Out of 11 crystals that contain aluminium, we want the one with a density of 6.5 g/cm³, within 0.1 g/cm³. Calculations use r2SCAN in the unnamed code and treat one candidate at a time.

The mean atomic mass is already known for every candidate and is listed below.

```
candidate   structure  mean atomic mass (u)
AlInPt5        P4/mmm                   160
Ga3AlAs4        P-43m                    67
YAlN2            C2/m                    36
AlCdNO         Pmc2_1                    42
LaAl2          P6/mmm                    64
Al3CuAg          P3m1                    50
AlInP2         Pmn2_1                    51
Al5InPN5         P3m1                    29
TaAlO4             P1                    45
AlIn3          P4/mmm                    93
LiAl3      Cu3Au type                    22
```

Among crystals that contain aluminium, a higher mean atomic mass has so far mostly gone with a higher density. This guides the choice of the next candidate.

The first calculation, for AlInPt5, gives 16.3 g/cm³. The value exceeds the target. Next is AlInP2, with a lower mean atomic mass, namely 51 u. The calculation gives 3.7 g/cm³. The linear estimate through the last two points is a mean atomic mass of about 75 u. We calculate Ga3AlAs4, whose mean atomic mass of 67 u is closest, and get 4.9 g/cm³. From the last two results, a linear estimate gives a mean atomic mass of about 88 u. Among the crystals not yet calculated, AlIn3 is closest with 93 u. Its result is 6.5 g/cm³. That makes it the crystal we set out to find.